Screening films that contain titanium by work function

The aim was to find which of 13 films that contain titanium had a work function of 3.622 eV, within 0.050 eV. The work function was calculated for one candidate at a time with LDA in CP2K. Values of mean nearest-neighbour distance for all candidates were available from earlier calculations and are tabulated below.

```
candidate       crystal structure    film  mean nearest-neighbour distance (Å)
Ti4CN(100)                  I-4m2   4.2 Å                               2.0392
ZrTiN(100)                 Pmn2_1   4.8 Å                               1.9982
TiSi2(001)                   Fddd   4.3 Å                               2.4520
TiNiSi(110)          half-Heusler   5.9 Å                               2.2927
ZrTiSi3Ge(100)                 C2   6.5 Å                               2.5212
Ti2C(001)                   Fd-3m   6.4 Å                               2.0470
Ti5VN6(100)                  C2/m  12.6 Å                               2.0214
Ti2SiGe(100)                 C2/m   4.3 Å                               2.5891
TiNiSi2(100)                 Pmmn   9.6 Å                               2.3099
TiMoSi4(110)                 F222   8.1 Å                               2.4594
TiMo(010)                    Cmmm   6.9 Å                               2.6056
TiN(110)                rock salt   7.4 Å                               1.9971
ZrTiMo2C4(010)               C2/m   7.7 Å                               2.0649
```

Among films that contain titanium, a larger mean nearest-neighbour distance had mostly gone with a larger work function in earlier results. The search used this as a guide, within films that contain titanium only.

1. First, TiMo(010) was calculated. Its work function came out as 5.133 eV.
2. Since the value exceeded the target, ZrTiN(100) was chosen for its smaller mean nearest-neighbour distance of 1.9982 Å. Its result was 3.599 eV.

This was the crystal sought, and the search for 3.622 eV ended after two runs.